Aim: find the share of K replaced by Na at which the lattice parameter a of KCuMoN2 (P-4m2) reaches 3.6212 Å, within 0.0005 Å. Calculations with PET-OMAD-S in UPET answer this. Calculations can be done at 0, 25, 50, 75 and 100 % and at no other setting.

The search starts at 50 %. The result is 3.6196 Å.

The value is too low. One run does not show the direction. A second run at 25 % gives 3.6209 Å.

This lies within the tolerance. The search is complete after two runs.